Calculations with r2SCAN in the unnamed code are used to find the strain along [110] under uniaxial stress at which the volume per atom of SnO2 (rutile) matches 12.012 Å³, with a tolerance of 0.010 Å³. Runs were possible at -0.8, 0, +0.8 and +1.6 % only, and the discussion below is confined to these settings.

A first run is made at 0 %, yielding 12.087 Å³.

At -0.8 %, the calculation gives 12.017 Å³. This setting was selected because the preceding value was too high and because stretching a crystal usually gives it more volume. As this value is within the tolerance of the target, the search is concluded, having required two runs in total.